I wanted to find which of 9 crystals that contain niobium has a Young's modulus of 181 GPa, within 8 GPa, calculating the Young's modulus for one candidate at a time with PET-OMat-S in UPET 0.3.1.

The formation energy of each candidate is known from earlier calculations and is listed below.

```
candidate    structure  formation energy (eV/atom)
Zr2NbCN2          P3m1                       -1.35
Zr2TaNbC2N2         Pm                       -1.13
Nb2VB3          I4/mmm                       -0.48
TaNb5As6          Amm2                       -0.63
Nb3W3C5             Cm                       -0.22
Hf3NbFe8          P3m1                       -0.26
ZrHf3Nb2N6        P3m1                       -1.53
LuNbMo4          F-43m                        0.03
Nb2NiPt           Pmm2                       -0.37
```

Earlier results for crystals that contain niobium show that those with a higher formation energy mostly have a lower Young's modulus. I use this to guide the choice.

I began with Hf3NbFe8, whose Young's modulus I calculated as 159 GPa. Since the value falls short of the target, I took Nb2VB3, whose formation energy is lower at -0.48 eV/atom. The result was 322 GPa. To bring the value down, I picked Nb2NiPt, with a higher formation energy (-0.37 eV/atom), and got 180 GPa. This crystal is the one I was looking for.